The question addressed was at what pressure the lattice parameter c of InP (wurtzite) would be 6.836 Å, with a tolerance of 0.002 Å. It was answered by a series of PET-MAD-S 1.6 calculations in UPET 0.3.1. The calculations were restricted to 0, 0.5, 1 and 1.5 GPa, and no other settings were available.

The search began at 0 GPa, where the result was 6.852 Å. The current value was too high, and because pressure usually shortens the lattice parameters, the search turned to the side this implied. At 1 GPa the result was 6.820 Å. From a linear estimate based on the last two runs, the target was expected at about 0.50 GPa. The next run, at 0.5 GPa, gave 6.836 Å. This met the target of 6.836 Å within the tolerance, and no further runs were made.